The question is which of 13 crystals that contain potassium reaches a linear thermal expansion coefficient at 300 K of 43.8 ×10⁻⁶/K to within 1.0 ×10⁻⁶/K. Candidates are calculated one after another with PET-OMAD-S in UPET.

For each candidate, the shear modulus is already available from previous calculations, as follows.

| candidate | structure | shear modulus (GPa) |
|---|---|---|
| KSnP | P6_3mc | 17.40 |
| K2S | antifluorite | 10.64 |
| K4Li4SeS3 | I4mm | 17.28 |
| K4SeS | P4/mmm | 9.60 |
| KInTe2 | I4/mcm | 10.70 |
| K7NaSe4 | P-43m | 7.63 |
| KW3 | Fm-3m | 37.21 |
| K3Cu3P2 | R-3m | 12.22 |
| CsK3Cl4 | Pm-3m | 8.67 |
| Rb3KCl4 | Pm-3m | 8.70 |
| K3La2YTe6 | C2/m | 12.60 |
| KTlO2 | R-3m | 33.29 |
| Rb3KBr4 | Pm-3m | 7.17 |

Within crystals that contain potassium, the shear modulus and the linear thermal expansion coefficient at 300 K have so far tended to move in opposite directions, those with a higher shear modulus mostly having a smaller linear thermal expansion coefficient at 300 K. This informs the selection. First to be calculated is K4SeS, with 27.4 ×10⁻⁶/K. Since the value lies below the target, Rb3KBr4 is chosen for its lower shear modulus of 7.17 GPa. Its result is 43.3 ×10⁻⁶/K. That identifies the crystal in question, and the search stops here.